### Finding a target minimum direct gap in crystals of three elements

We search 13 crystals of three elements for one with a minimum direct gap of 1.35 eV, within 0.10 eV. Each candidate is calculated separately with DD-r2SCANH in the unnamed code. All crystal structures had been relaxed with HSE06 before these calculations. Known values of the mean atomic mass for the candidates:

```
candidate,structure,mean atomic mass (u)
WMoSe6,P4/n,94.20
WMoS6,P4/n,59.02
Sc2GaN3,C2/c,33.61
LaTaO4,Pbca,63.98
Zn2HgSe3,P1,94.71
Sc2AlN3,C2/c,26.49
Cd2SnO4,Pbam,58.22
WMoO6,P4/n,46.97
ZnGeS3,R-3,46.84
AgGaS2,I-42d,60.43
Sc2InN3,C2/c,41.13
Zn2HgS3,P1,71.25
ZnGeO3,R-3,37.20
```

Earlier results for crystals of three elements show that a higher mean atomic mass mostly goes with a smaller minimum direct gap. This guides the choice. First candidate: Cd2SnO4, with 2.89 eV. Too high. Next is WMoSe6, whose mean atomic mass is higher, at 94.20 u. The result is 1.35 eV. That is the crystal we were after. The search ends.